The question was at which biaxial strain in the (110) plane the strain normal to the plane of LaRu2P2 (I4/mmm) reaches 2.8 %, to within 0.3 %. I've tried to answer it with CHGNet 0.3.0 calculations in the chgnet package. The calculations can only be run at -2.4, -1.2, +1.2 and +2.4 %.

Starting at -1.2 %, I obtained 1.4 %. Because a crystal that is stretched in a plane usually gets thinner across it, a value that is too low tells you which side of the range to search. I therefore went to -2.4 % and got 2.7 %. That falls within the tolerance, so no further runs were needed.